The aim here is to find which of 15 crystals of space group R-3 has a Debye temperature of 255 K within 20 K, calculating the Debye temperature with PET-OMat-S in UPET for one candidate at a time. Previous calculations supply the volume per atom for all candidates, listed in the table that follows.

```
candidate,volume per atom (Å³)
Y3Pt4,20.8
ZnNiC2O6,9.6
Ni5AuSn6,18.4
NbAl10Mo,15.8
Ba2Zr2Hf3O12,14.4
CsAlC2O6,13.5
HfNiO3,11.5
Na2WSnO6,12.2
Ni3PtAs8,16.8
LiFePO4,11.9
Cr2Te3,25.3
Li8TaO6,8.9
FeNi3S8,14.3
La3Ni2,25.5
Li3CoF6,10.2
```

Earlier results for crystals of space group R-3 show that those with a larger volume per atom mostly have a lower Debye temperature, and this guided the choice of candidates.

The first candidate is Na2WSnO6, whose Debye temperature comes out as 468 K. Since the result lies above the target, the next candidate has a larger volume per atom. It is Ni5AuSn6, at 18.4 Å³, and it gives 248 K. This is the crystal that was sought, and the search ends here.